### Screening crystals that contain iridium for a given density of states near the Fermi level

Among 14 crystals that contain iridium, one with a density of states near the Fermi level of 0.9 states/eV per atom within 0.1 states/eV per atom is sought. Each candidate is calculated separately using PBE in GPAW.

The table below lists the mean nearest-neighbour distance of each candidate, taken from earlier calculations.

| candidate | mean nearest-neighbour distance (Å) |
|---|---|
| Al2CuIr (P3m1) | 2.54 |
| IrRu5 (P-6m2) | 2.65 |
| Ir3Mo (Cu3Au type) | 2.75 |
| Ir4SiGe (P-6m2) | 2.53 |
| NiIrRu2 (P2/m) | 2.65 |
| PdIrGe (P4/nmm) | 2.44 |
| NbCoNiIr (Pmmm) | 2.64 |
| Al3Co2Ir (P4/mmm) | 2.51 |
| Ir2B3 (C2/m) | 2.01 |
| Al3Rh2Ir (Cmmm) | 2.60 |
| PtIr (CsCl type) | 2.71 |
| CuAgPtIr (P3m1) | 2.72 |
| Ni2Ir2SiGe (P-6m2) | 2.44 |
| Co2Ir (C2/c) | 2.56 |

Among crystals that contain iridium, a larger mean nearest-neighbour distance has mostly gone together with a higher density of states near the Fermi level in earlier results, and the choice was made accordingly.

1. For the first candidate, NbCoNiIr, the result is 0.6 states/eV per atom.
2. The value is under the target. Next is Ir3Mo, whose mean nearest-neighbour distance is larger, at 2.75 Å. The result is 0.8 states/eV per atom.

This is the crystal being searched for, and the search ends after two runs.